Searching over biaxial strain in the (001) plane for a target mean nearest-neighbour distance in LiCo2S2O2 (Cm)

The aim here is to find the biaxial strain in the (001) plane that gives LiCo2S2O2 (Cm) a mean nearest-neighbour distance of 1.9685 Å, within 0.0009 Å. I ran the calculations with PBEsol in VASP. The available settings are 0, +0.8, +1.6 and +2.4 %. No runs are possible between or beyond these values.

At 0 %, the first run gave 1.9658 Å.

The value so far is too low. Since stretching a crystal usually moves its atoms apart, I moved to +1.6 %, which gave 1.9748 Å.

A straight line through the last two runs reaches the target at about +0.48 %. The nearest setting available is +0.8 %, and it gave 1.9701 Å.

No setting met the tolerance. The target of 1.9685 Å lies between the results for 0 % and +0.8 %, which are neighbouring settings, but neither result is close enough. The closer of the two is +0.8 %, at 1.9701 Å. A straight line between the two results reaches the target at about +0.50 %.